On the biaxial strain in the (001) plane required for a prescribed density of Li3SbO4 (I4/mmm)

The target is a density of 4.588 g/cm³ for Li3SbO4 (I4/mmm), within 0.006 g/cm³. The corresponding biaxial strain in the (001) plane is located by a sequence of PBEsol calculations in the unnamed plane-wave code. Only the settings 0, +0.8, +1.6 and +2.4 % are accessible to the calculations.

A first calculation at +0.8 % gives 4.629 g/cm³.

The current value is too high. It is known that stretching a crystal usually lowers its density. The search therefore moves to +1.6 %, which yields 4.588 g/cm³.

Since this is within the tolerance, the search terminates here, having required two runs.